Finding the right strain along [100] under uniaxial stress for the mean nearest-neighbour distance of Ta3S4 (C2/m)

At what strain along [100] under uniaxial stress does the mean nearest-neighbour distance of Ta3S4 (C2/m) reach 2.4797 Å, within 0.0005 Å? Calculations with PBE in the unnamed code answer the question. Runs were possible at a fixed set of values, namely -2, -1, 0, +1 and +2 %.

The first run, at 0 %, gives 2.4821 Å.

The value stands too high at this point. Because stretching a crystal usually moves its atoms apart, the right move is clear. The search goes to -1 %. There it finds 2.4797 Å. It lies within the tolerance of the target. No further run is needed.